At which pressure does the lattice parameter a of AlCuO2 (R-3m) reach 2.7628 Å, within 0.0050 Å? We answer this with rigid-ion Morse calculations in LAMMPS 22 Jul 2025. The available runs cover 0, 4, 8, 12 and 16 GPa, and no other settings.

The calculation at 0 GPa comes out at 2.8343 Å. So far the value is too high. Since pressure usually shortens the lattice parameters, the next run uses 8 GPa, which gives 2.7849 Å. Fitting a straight line through the last two runs gives about 11.6 GPa for the target. The next run is therefore at 12 GPa, the nearest available setting, and gives 2.7631 Å. That is close enough to the target of 2.7628 Å, and we stop after three runs.